Tuning the volume per atom of Zn2Al3InO8 (Cm) through the biaxial strain in the (010) plane

To see where the volume per atom of Zn2Al3InO8 (Cm) comes to 10.841 Å³ within 0.020 Å³, I varied the biaxial strain in the (010) plane and calculated each case with SevenNet-0 in SevenNet. I can't choose the setting freely. The runs can be done at -4.5, -3, -1.5 and 0 % and at no other values.

I started at -4.5 % and got 10.403 Å³. The last result was too low, and since stretching a crystal usually gives it more volume, -3 % was the sensible next setting. That run gave 10.533 Å³. A straight line through the last two runs reaches the target at about +0.6 %. The nearest setting I could use was 0 %, and it gave 10.831 Å³. This meets the target of 10.841 Å³ within the tolerance, and I ended the search after three runs.